Among 12 films that contain lithium, we are looking for an ionisation energy of 4.817 eV, within 0.200 eV, calculating one candidate after another with PBE in CP2K 2026.2. Before these calculations, we relaxed all structures with PBEsol. We already have the band gap for all candidates from earlier work, as follows.

```
candidate          crystal structure    film  band gap (eV)
NaLiCl2(110)                  P4/mmm  10.7 Å            5.4
LiScTe4(001)                  P2_1/c  13.9 Å            0.5
CaLi2GeO4(100)                 I-42m   5.1 Å            3.4
Li2HCl(11-20)                   R-3m   8.3 Å            3.6
LiNbO3(0001)                     R-3   9.4 Å            4.0
LiF(110)                   rock salt   4.3 Å            5.8
CaLi4MgSi2(11-20)                R3m   6.7 Å            0.2
BaLiBi(11-20)                  P-6m2   9.7 Å            0.2
BaLiTeF(100)                  P4/nmm   4.5 Å            2.2
RbLiF2(001)                     C2/c   7.7 Å            5.2
LiBr(10-10)                 wurtzite  14.3 Å            4.9
Li3Bi(0001)                 P6_3/mmc   8.5 Å            0.9
```

Earlier results for films that contain lithium show that those with a larger band gap mostly have a higher ionisation energy. We use this to guide the choice.

We began with LiF(110), whose ionisation energy comes out at 6.960 eV. That is too high, so we moved to a crystal with a smaller band gap: CaLi2GeO4(100), at 3.4 eV. It gives 6.869 eV. The value is too high, so we went for LiScTe4(001), which has a smaller band gap of 0.5 eV. It gives 4.827 eV. That matches the target of 4.817 eV, so this crystal is our answer and the search is done.